This study seeks the biaxial strain in the (100) plane that brings the density of Ru2SnPb3O9 (P4/mmm) to 9.327 g/cm³, within 0.020 g/cm³, by means of PBEsol calculations with the unnamed plane-wave code. The available runs are restricted to settings of -2, -1, 0, +1 and +2 %.

The first run, at 0 %, gives 9.511 g/cm³. The current value is too high. As stretching a crystal usually lowers its density, the appropriate next setting is +2 %, for which the calculation returned 9.274 g/cm³. The results at 0 % and +2 % bracket the target. A run at the intermediate setting +1 % gives 9.391 g/cm³. With the target of 9.327 g/cm³ falling between the results for +1 % and +2 %, and no further setting available between them, the search ends without a result inside the tolerance. The nearest value, 9.274 g/cm³, is obtained for +2 %. By linear interpolation, the target would correspond to approximately +1.5 %.